## Selecting among crystals of space group C2/c by band gap

Target: a band gap of 1.2 eV, within 0.2 eV. Candidates: 10 crystals of space group C2/c. Method: PBE in VASP, one crystal per run.

Earlier calculations give the following values of mean nearest-neighbour distance for the candidates:

| candidate | mean nearest-neighbour distance (Å) |
|---|---|
| Fe4B3 | 1.967 |
| YTaO4 | 1.976 |
| Na4B2O5 | 1.737 |
| MgZn2 | 2.797 |
| AgBiO2 | 2.246 |
| PtRu2 | 2.695 |
| Co4B3 | 1.963 |
| Al2SiO5 | 1.797 |
| ZrMo2O8 | 1.842 |
| GaAuO3 | 1.990 |

Earlier results for crystals of space group C2/c show that those with a larger mean nearest-neighbour distance mostly have a smaller band gap. We use this to guide the choice of the next candidate.

Starting with PtRu2, we obtain 0.0 eV. Too low. We move to a crystal with a smaller mean nearest-neighbour distance, namely AgBiO2 (2.246 Å), which gives 1.2 eV. This crystal falls within the tolerance of the target, so the search ends with it.